The biaxial strain in the (0001) plane at which the volume per atom of Si3Ge2C5 (P3m1) reaches 11.189 Å³, within 0.060 Å³, is sought. It is determined by calculations with PBE in ABINIT 10.8.3. Calculations are available only at the settings -3, -1.5, 0, +1.5 and +3 %.

At -1.5 %, a value of 10.879 Å³ is obtained.

Because stretching a crystal usually gives it more volume, a value that is too low indicates on which side the search should continue. Accordingly, 0 % is tried next, and 11.183 Å³ is obtained.

With this result inside the tolerance, the search is complete after two runs.